### Biaxial strain in the (0001) plane and the static permittivity of LiAsO3 (R-3)

Calculations with PBEsol in VASP were used to find at which biaxial strain in the (0001) plane the static permittivity of LiAsO3 (R-3) came to 11.23, within 0.07. The calculations could be set up only at the following settings: -1.6, -0.8, 0, +0.8 and +1.6 %.

A first run was made at +0.8 %, giving 10.84. The result lay below the target, and a second point was needed to find the direction. At +1.6 % the value was 11.24. The result matched the target of 11.23 within the tolerance, and no further runs were made.